Zn2SeS (P6_3mc), volume per atom. Want 22.38 Å³, within 0.06 Å³. Will scan biaxial strain in the (0001) plane. PET-OMat-S calculations in UPET 0.3.1. Settings are limited to 0, +1, +2 and +3 %. Other values cannot be run.

First calculation at 0 % gives 21.89 Å³. Value too low at this point. Stretching a crystal usually gives it more volume, so we try +1 % next. The run gives 22.21 Å³.

A line through the last two points hits the target near +1.5 %. Closest option is +2 %. Got 22.53 Å³. The search ends here. The results for +1 % and +2 % bracket 22.38 Å³, but both miss the tolerance. +2 % comes closest with 22.53 Å³. A line through the two results hits 22.38 Å³ near +1.5 %.